Finding the share of O replaced by Se that gives SnO2 (rutile) a chosen lattice parameter a

At which share of O replaced by Se does the lattice parameter a of SnO2 (rutile) reach 4.928 Å, within 0.020 Å? Calculations with SevenNet-0 in SevenNet answer this. Runs are possible at 0, 3.12, 6.25 and 12.5 %, and not at any setting in between.

The result of the first run, at 12.5 %, is 5.233 Å. The first run used a setting at one end of the available range, and its result was too high. Only settings on one side of it remain, so the next run uses 3.12 %, which gives 4.885 Å.

The runs at 3.12 % and 12.5 % bracket the target. The next run, at 6.25 %, gives 4.940 Å. The target, 4.928 Å, is reached within the tolerance, so the search ends.